The aim is to find, among 16 crystals of space group Cm, one with a volume per atom of 30.3 Å³ within 0.7 Å³. Candidates are calculated one at a time with r2SCAN in VASP 6.6.1.

The following table lists the mean atomic mass of each candidate, which is already known.

```
candidate     mean atomic mass (u)
Al4BP5                       27.36
AlGaIn4Sb2P4                 76.95
GeAs2Te2S2                   77.40
Mg2GePbO4                    49.05
TaW3Si5                      96.99
Mg2GeSnO4                    37.99
Cd4TeSe3                    101.77
Si3Ge2Sn3                    73.21
Hf2WMoO10                    56.91
AlGaIn3AsP4                  64.00
Zr5Se3S                      80.57
InCdAgSe3                    95.34
In4AsN3                      72.03
VSb3N5                       54.03
Al6SbAs4P                    51.19
Pb6Te2Se3S                  147.28
```

For crystals of space group Cm, previous results indicate that the volume per atom is mostly larger where the mean atomic mass is higher. Candidates are chosen accordingly.

The calculation for TaW3Si5, the first candidate, gives a volume per atom of 14.5 Å³. Since the result is too low, Pb6Te2Se3S is chosen next for its higher mean atomic mass of 147.28 u. The result is 32.2 Å³. As the value is above the target, Cd4TeSe3 is tried next, having a lower mean atomic mass (101.77 u). It yields 30.4 Å³. This crystal is the one sought, and the search ends here.